Solution: picking one of the indium-doped crystals with a set maximum gap near the Fermi level

Problem: which of 10 indium-doped crystals has a maximum gap near the Fermi level of 0.33 eV, within 0.07 eV? The maximum gap near the Fermi level is calculated with r2SCAN in VASP 6.6.1, one candidate at a time.

Earlier calculations give the following values of distance to the site's neighbours for the candidates.

| candidate | crystal structure | defect | mean distance to neighbours (Å) |
|---|---|---|---|
| CaMg2Bi2 | P-3m1 | In-doped, cell of 30 atoms | 3.05 |
| BeCd3Se2S2 | Cmm2 | In-doped, cell of 32 atoms | 2.63 |
| MgCdHgS3 | P3m1 | In-doped, cell of 24 atoms | 2.50 |
| ZrHfGe2O8 | I-4 | In-doped, cell of 24 atoms | 2.03 |
| SiGeSn2O8 | Cmmm | In-doped, cell of 24 atoms | 2.11 |
| WSnO4 | P2_13 | In-doped, cell of 24 atoms | 2.21 |
| Cd2TeSe | R3m | In-doped, cell of 28 atoms | 2.76 |
| Hf3Si3N8 | C2 | In-doped, cell of 28 atoms | 2.21 |
| Mg2Cd2Te3S | Pmm2 | In-doped, cell of 32 atoms | 2.92 |
| TlPbI3 | Cmcm | In-doped, cell of 30 atoms | 3.14 |

Since earlier results for indium-doped crystals mostly pair a larger distance to the site's neighbours with a smaller maximum gap near the Fermi level, this trend directs the search.

1. Starting with In-doped WSnO4, the result is 1.46 eV.
2. Since the value is too high, the search moves to a larger distance to the site's neighbours. The choice is In-doped BeCd3Se2S2 (2.63 Å), which gives 1.42 eV.
3. That is too high, so a crystal with a larger distance to the site's neighbours comes next: In-doped CaMg2Bi2, with a distance to the site's neighbours of 3.05 Å. It gives 0.36 eV.

That matches the target of 0.33 eV, and the search stops after three runs.